Calculations with optB88-vdW in SIESTA 5.4.2 are used to find the biaxial strain in the (0001) plane at which TiSiC2 (R3m) has an in-plane stress of 3.671 GPa, to within 0.800 GPa. At settings other than -2, -1, +1 and +2 %, no runs could be done.

The first run, at -2 %, gives -8.276 GPa. Up to this point the value was too low. It is known that more stretching needs more tensile stress, so the search moved to +1 % and obtained 3.642 GPa. The result lies close enough to 3.671 GPa to count as a match, and the search stopped here.